The task is to find the biaxial strain in the (001) plane at which MnCrB8 (C2/m) has a density of 4.245 g/cm³, within 0.004 g/cm³. I use MACE-MPA-0 in MACE for the calculations. Keep in mind that the calculations cover just 0, +0.5, +1 and +1.5 %. Values in between were not computed.

I start at +1.5 % and get 4.217 g/cm³.

The current result is too low. I use the fact that stretching a crystal usually lowers its density to choose the side, and run +1 %. The result is 4.245 g/cm³.

This is within the tolerance of the target, so I stop here after two runs.